We wish to determine the strain along [001] under uniaxial stress for which Al3BP2N2 (P-4m2) has a minimum direct gap of 0.69 eV, allowing a tolerance of 0.01 eV. Each trial is a calculation with r2SCAN, carried out in VASP. Calculations are available only at the following settings: 0, +0.8, +1.6 and +2.4 %.

We begin at 0 %, which yields 0.79 eV.

The first run was made at the extreme setting, and the value obtained is too high. Only settings on one side remain, so +1.6 % is taken next. It gives 0.69 eV.

This lies within the tolerance of the target, and the search ends here after two runs.